The task is to find which of 11 crystals of space group R3 that contain oxygen has an elastic constant C44 of 79.7 GPa, within 4.0 GPa. The elastic constant C44 is calculated for one candidate at a time with PBEsol in Quantum ESPRESSO 7.5.

From previous calculations, the following values of the formation energy are known for the candidates.

| candidate | formation energy (eV/atom) |
|---|---|
| ScAlGa2O6 | -2.62 |
| ScAl3O6 | -3.20 |
| NaHgAs3O6 | -1.07 |
| MgZnSn2O6 | -1.88 |
| Li2TaSbO6 | -2.24 |
| NaLiTaNbO6 | -2.65 |
| Y3AlO6 | -3.43 |
| NaLiTa2O6 | -2.73 |
| LiHgAs3O6 | -1.10 |
| KHgAs3O6 | -1.11 |
| Al3InO6 | -2.70 |

For crystals of space group R3 that contain oxygen, previous results indicate that the elastic constant C44 is mostly lower when the formation energy is higher. This is used to order the candidates.

First, NaLiTaNbO6 was calculated, giving 58.7 GPa.

The result falls short of the target. The next candidate is therefore ScAl3O6, whose formation energy is lower at -3.20 eV/atom. Its result was 116.7 GPa.

A linear estimate from the last two results placed the target at a formation energy of about -2.85 eV/atom. The nearest candidate left was NaLiTa2O6 (-2.73 eV/atom), which gave 78.8 GPa.

This identifies the crystal in question, and no further candidates were examined.